Among 8 sheets that contain vanadium, one with a net spin moment per atom of 0.361 μB (tolerance 0.008 μB) is wanted. Candidates are calculated singly with r2SCAN+rVV10 in VASP. Before these calculations, all structures had been relaxed with PBE+D3(BJ).

Previous calculations provide the density of states near the Fermi level of every candidate, as listed below.

| candidate | form | DOS within 0.2 eV of the Fermi level (states/eV per atom) |
|---|---|---|
| VTe2 | 2 layers | 0.6 |
| V2CO2 | 3 layers | 0.5 |
| VSnSeS3 | 2 layers | 0.4 |
| HfVSe4 | 2 layers | 0.3 |
| HfVS4 | single layer | 0.3 |
| VSnSe4 | 2 layers | 0.5 |
| VSn2S6 | single layer | 0.1 |
| VPBr | single layer | 0.6 |

The choice of candidate follows a trend seen in earlier results for sheets that contain vanadium: a higher density of states near the Fermi level mostly comes with a larger net spin moment per atom.

First, VSn2S6 is calculated, giving a net spin moment per atom of 0.111 μB. That is too low, so a crystal with a higher density of states near the Fermi level comes next: V2CO2, with a density of states near the Fermi level of 0.5 states/eV per atom. It gives 0.356 μB. It is the crystal that was looked for, found after two runs.